# Selecting from crystals of space group P6_3/mmc by linear thermal expansion coefficient at 300 K

We search 14 crystals of space group P6_3/mmc for a linear thermal expansion coefficient at 300 K of 9.22 ×10⁻⁶/K within 1.00 ×10⁻⁶/K, calculating each candidate separately with PBEsol in Quantum ESPRESSO 7.5.

Earlier calculations give the bulk modulus of each candidate, listed below.

```
candidate  bulk modulus (GPa)
Cu                        174
Na3As                      23
GaCuO2                    170
CaSe                       40
Na3Sb                      20
LiNbO2                    165
Na3P                       26
CuScO2                    150
NaNbS2                     83
NaNbSe2                    68
KNbO2                     153
BaO                        63
ScAuO2                    151
ScAgO2                    138
```

For crystals of space group P6_3/mmc, earlier results link a higher bulk modulus to a smaller linear thermal expansion coefficient at 300 K in most cases, and the choice of the next candidate follows this trend.

1. We start with Na3P, whose linear thermal expansion coefficient at 300 K comes out as 31.12 ×10⁻⁶/K.
2. The result exceeds the target. We pick GaCuO2, with a higher bulk modulus of 170 GPa, and obtain 6.67 ×10⁻⁶/K.
3. A straight line through the last two results puts the target at a bulk modulus of about 155 GPa. Among the remaining candidates, KNbO2 comes nearest (153 GPa), and it gives 8.82 ×10⁻⁶/K.

The result falls within the tolerance of the target, so this crystal is the one sought, found after three runs.